The task is to find, among 11 sheets that contain selenium, a crystal whose minimum direct gap is 1.447 eV to within 0.060 eV. Each candidate is calculated separately using VASP 6.6.1 with r2SCAN+D3(BJ). Before choosing, I collected the mean nearest-neighbour distance of each candidate from earlier calculations, as shown in the following table.

```
candidate            form  mean nearest-neighbour distance (Å)
Hf2TeSe2S    single layer                                2.633
W4Se7S       single layer                                2.488
ZrSeS            3 layers                                2.606
BiSb3Te4Se2      2 layers                                2.971
Ga4TeSe3     single layer                                2.469
GaInSe2      single layer                                2.556
Ga3In3Se4S2  single layer                                2.472
In6Te2Se3S       2 layers                                2.651
AlSe             5 layers                                2.448
GaIn5Se4S2       2 layers                                2.550
BiSb3Te5Se   single layer                                2.935
```

Among sheets that contain selenium, earlier results show that a larger mean nearest-neighbour distance mostly goes with a smaller minimum direct gap. I let this guide which candidate to try. The first candidate is BiSb3Te4Se2, with a minimum direct gap of 0.662 eV. Since the result is too low, I moved to In6Te2Se3S, whose mean nearest-neighbour distance is smaller at 2.651 Å. The result is 1.469 eV. This crystal is the one that matches the target of 1.447 eV, so the search is complete.